Locating a crystal of specified density among crystals of space group Immm

This entry seeks a crystal with a density of 12.28 g/cm³, within 0.30 g/cm³, among 12 crystals of space group Immm. Each candidate is calculated in turn with PBE, using the unnamed code.

The following table gives the known mean atomic mass of every candidate.

```
candidate  mean atomic mass (u)
BeIr2                     131.2
CaPb2F6                    63.2
Rh                        102.9
Ag                        107.9
HfC5                       39.8
Al7Co8                     44.0
Mg3Zn2O5                   28.4
RbBr                       82.7
Tl                        204.4
Al2O3                      20.4
Mo2Sn                     103.5
HfTi2Ge3                   82.0
```

The choice is guided by earlier results for crystals of space group Immm, in which a higher mean atomic mass is mostly accompanied by a higher density. Al2O3 is taken first. Its density is 3.68 g/cm³. With the result below the target, BeIr2 follows, having a mean atomic mass of 131.2 u, which is higher. Its result is 16.41 g/cm³. The straight line through the two most recent results meets the target at a mean atomic mass of about 95.3 u. Nearest of the rest is Rh, at 102.9 u, with a result of 12.16 g/cm³. With the target of 12.28 g/cm³ met within the tolerance, the search ends here, after three runs, with this crystal.